The question here is which of 12 films with (11-20) faces reaches a density of states near the Fermi level of 0.15 states/eV per atom, within 0.03 states/eV per atom. Candidates are calculated one after the other with PBEsol, using VASP. Earlier calculations give the mean nearest-neighbour distance for every candidate, as shown in the following table.

| candidate | crystal structure | film | mean nearest-neighbour distance (Å) |
|---|---|---|---|
| Zr2Hf2C3N(11-20) | R-3m | 8.2 Å | 2.2039 |
| AlCu(11-20) | – | 10 Å, Al at the surface | 2.4813 |
| SnC(11-20) | R-3m | 7.1 Å | 1.8050 |
| CuAg(11-20) | P3m1 | 4.1 Å | 2.5182 |
| Sc2Zr3(11-20) | – | 8 Å, Sc at the surface | 3.0139 |
| TaNbCN(11-20) | P3m1 | 7.5 Å | 2.0964 |
| TiTaSi2(11-20) | – | 7 Å, Si at the surface | 2.4906 |
| Al6Ni(11-20) | R-3m | 7.1 Å | 2.5950 |
| Si13Ge2C5(11-20) | – | 8 Å, Ge at the surface | 2.0036 |
| TaSi2(11-20) | P6_222 | 8.7 Å | 2.5360 |
| LaHg2(11-20) | P6/mmm | 12.5 Å | 3.0409 |
| CoCuPt(11-20) | P3m1 | 6.6 Å | 2.4332 |

Within films with (11-20) faces, previous results show a link between the two properties: a larger mean nearest-neighbour distance mostly means a higher density of states near the Fermi level. The next candidate is chosen with this in mind. The search starts with CoCuPt(11-20), whose density of states near the Fermi level turns out to be 1.08 states/eV per atom. To bring the result down, the search picks a crystal with a smaller mean nearest-neighbour distance: SnC(11-20) (1.8050 Å). It gives 0.16 states/eV per atom. This is the crystal that was looked for, found after two runs.